The task is to find, among 9 crystals of three elements, one with a density of states near the Fermi level of 0.299 states/eV per atom, within 0.020 states/eV per atom. Candidates are calculated one by one with WC in Quantum ESPRESSO. The geometries come from an earlier relaxation with rev-vdW-DF2.

The mean atomic mass is known for all of them. It is listed below.

| candidate | structure | mean atomic mass (u) |
|---|---|---|
| Si4GeC5 | R3m | 24.5 |
| Si2Pb3C3 | P3m1 | 89.2 |
| ZrWSe4 | P2/m | 98.5 |
| GeSb2Te4 | R-3m | 118.1 |
| ZrWTe4 | P2/m | 130.9 |
| PdMoTe4 | P-3m1 | 118.8 |
| ReMoS4 | P-6m2 | 68.4 |
| GePb4C5 | R3m | 96.1 |
| ReMoTe4 | R3m | 132.1 |

In crystals of three elements, the density of states near the Fermi level is mostly higher where the mean atomic mass is higher. Earlier results show this, and we use it to choose.

The search begins with Si2Pb3C3, whose density of states near the Fermi level is 0.198 states/eV per atom. The value falls short. The choice moves to a higher mean atomic mass: ZrWSe4, at 98.5 u. It gives 0.541 states/eV per atom. Linear estimate from the last two results: a mean atomic mass of about 91.9 u. The nearest remaining candidate is GePb4C5 (96.1 u). Result: 0.287 states/eV per atom. The tolerance is met, so this is the crystal we wanted.